**Selecting from crystals of four elements by minimum direct gap**

The task is to find a crystal with a minimum direct gap of 1.24 eV, within 0.09 eV, among 12 crystals of four elements. The minimum direct gap of each candidate is computed separately with LDA in CP2K. The table lists the formation energy of every candidate, taken from earlier calculations.

| candidate | formation energy (eV/atom) |
|---|---|
| Al2Ga5As5P2 (R3m) | -0.3986 |
| CaLa2TiO6 (P2_1/c) | -3.6013 |
| Mg2GaAgSe4 (I-42m) | -0.7789 |
| Al3B3PN5 (Cm) | -0.8611 |
| AlBPN (R3m) | -0.9674 |
| Y2ScInN4 (Cm) | -1.6499 |
| Cs2TiAg2Te4 (P4_2/mcm) | -0.7367 |
| Al2GaAs2P (P3m1) | -0.4804 |
| ScBiTe2S (R3m) | -0.9048 |
| CaZnSeS (R3m) | -1.2761 |
| ZnCdBr2Cl2 (Cm) | -1.2176 |
| MgTiB2O6 (R-3) | -2.9561 |

For crystals of four elements, earlier results indicate that the minimum direct gap is mostly smaller where the formation energy is higher. The choice of candidates follows this trend. The first run concerns Cs2TiAg2Te4 and gives 1.07 eV. The result is below target, so a lower formation energy is called for. ScBiTe2S has -0.9048 eV/atom and comes out at 0.50 eV. This departs from the rule of thumb, since the result for ScBiTe2S moved away from the target. The formation energy is not all that counts. The search continues. Being below the target, this calls for a candidate with a lower formation energy. Y2ScInN4, at -1.6499 eV/atom, gives 1.26 eV. The condition is satisfied, and the search is complete after three runs.